One at a time, 13 films with (11-20) faces are calculated with MACE-MPA-0+D3(BJ) in MACE until one has a surface energy of 0.74 J/m², within 0.07 J/m².

Earlier calculations give the mean nearest-neighbour distance of each candidate, as listed below.

| candidate | crystal structure | film | mean nearest-neighbour distance (Å) |
|---|---|---|---|
| Al3Sb2As(11-20) | P3m1 | 10.6 Å | 2.532 |
| ScGaN2(11-20) | P3m1 | 10.2 Å | 1.945 |
| ZnAl4As4Se(11-20) | R3m | 8.0 Å | 2.422 |
| ScInO3(11-20) | R3c | 8.1 Å | 2.063 |
| Al2GaAsP2(11-20) | P3m1 | 7.8 Å | 2.345 |
| AlAs(11-20) | wurtzite | 10.0 Å | 2.433 |
| GaAlN2(11-20) | P3m1 | 4.8 Å | 1.847 |
| Al2PN(11-20) | P3m1 | 6.9 Å | 1.961 |
| HfSiC2(11-20) | R3m | 5.0 Å | 1.894 |
| GaBP2(11-20) | R3m | 3.5 Å | 1.986 |
| Ti2Pt2SiGe(11-20) | R3m | 8.3 Å | 2.511 |
| MgCdSe2(11-20) | R3m | 6.4 Å | 2.552 |
| MgCdSeS(11-20) | P3m1 | 8.3 Å | 2.466 |

Earlier results suggest a rule for films with (11-20) faces. Those with a larger mean nearest-neighbour distance mostly show a lower surface energy, and the next candidate is picked accordingly.

The search starts with HfSiC2(11-20), whose surface energy comes out at 1.60 J/m².

That is too high, so next comes a crystal with a larger mean nearest-neighbour distance: Al2GaAsP2(11-20), at 2.345 Å. It gives 0.96 J/m².

A straight line through the last two results puts the target at a mean nearest-neighbour distance of about 2.500 Å. Of those left, Ti2Pt2SiGe(11-20) comes nearest (2.511 Å) and gives 2.29 J/m².

Against the rule of thumb, Ti2Pt2SiGe(11-20) ends up further from the target. Clearly mean nearest-neighbour distance is not the only factor. The search goes on. Since the value is too high, MgCdSe2(11-20) is chosen for its larger mean nearest-neighbour distance of 2.552 Å. Its result is 0.56 J/m².

Below the target, so the search moves to a smaller mean nearest-neighbour distance. Al3Sb2As(11-20), with 2.532 Å, gives 0.73 J/m².

This crystal is the one sought. The search is complete after five runs.